# Setting the transverse strain of Al2GaInSb4 (Cm) by varying the strain along [001] under uniaxial stress

The aim here is to find the strain along [001] under uniaxial stress at which the transverse strain of Al2GaInSb4 (Cm) comes to -0.152 %, within 0.030 %. Each step is a PBEsol calculation run in Quantum ESPRESSO. Calculations are available only at -1, -0.5, +0.5 and +1 %, so the answer has to be one of these settings.

Starting at +1 %, we find -0.270 %.

At present the result is too low. We know that a crystal that is stretched in one direction usually shrinks across it, and this points towards +0.5 %. That setting gives -0.134 %.

That is close enough to -0.152 %, and the search stops after two runs.